Target: a minimum direct gap of 2.441 eV, within 0.100 eV. Candidates: 8 crystals of space group P3m1. Each is calculated in turn with PBE+D3(BJ) in SIESTA 5.4.2.

Earlier calculations give the volume per atom for every candidate. The table lists them.

```
candidate	volume per atom (Å³)
GeSiC2	11.3
MgZn3Te2S2	25.1
LaLuO3	14.6
SiC	10.4
Ga4Te2SeS	26.6
In4Se3S	28.7
ZnCdHgS3	23.8
ZnS	19.8
```

For crystals of space group P3m1, earlier results link the volume per atom to the minimum direct gap. A larger volume per atom mostly means a smaller minimum direct gap. Candidates are chosen accordingly.

First, SiC is tried. Its minimum direct gap is 2.861 eV. Since the value is too high, LaLuO3 follows. Its volume per atom of 14.6 Å³ is larger. The calculation gives 4.388 eV. The rule of thumb fails for LaLuO3. Its result lies further from the target. Other factors besides the volume per atom matter. Since the value is too high, ZnCdHgS3 follows. Its volume per atom of 23.8 Å³ is larger. The calculation gives 0.698 eV. A straight line through the last two results puts the target at a volume per atom of about 19.5 Å³. Among those left, ZnS comes nearest, at 19.8 Å³. It gives 2.384 eV. The tolerance is met. This crystal is the result of the search.